Search over biaxial strain in the (100) plane for Al5InN6 (Cm). Target band gap: 3.821 eV within 0.006 eV. Each run is an HSE06@PBE calculation in GPAW. Geometry relaxation was done separately, using r2SCAN. The choice is limited to -1.2, 0, +1.2 and +2.4 %. Runs at other settings are not possible.

The first run is at 0 %. It gives 3.916 eV. The value lies above the target. A second run at -1.2 % should show the direction. It gives 3.935 eV.

Wrong direction. Next: +2.4 %, on the opposite side. Result: 3.823 eV. This is close enough. The search is complete after three runs.